Here's a search for the biaxial strain in the (001) plane at which Fe9Pd2Pt (P4/mmm) has a strain normal to the plane of −1.9 % (tolerance 0.2 %). All runs are PBEsol, done in VASP. Runs are limited to -1, -0.5, +0.5 and +1 %, and no other settings are available.

The first run, at +0.5 %, gives −0.9 %. The current value is too high, and a crystal that is stretched in a plane usually gets thinner across it. That makes +1 % the sensible next step. It gave −1.8 %. Good enough, as it's inside the tolerance, and the search ends there.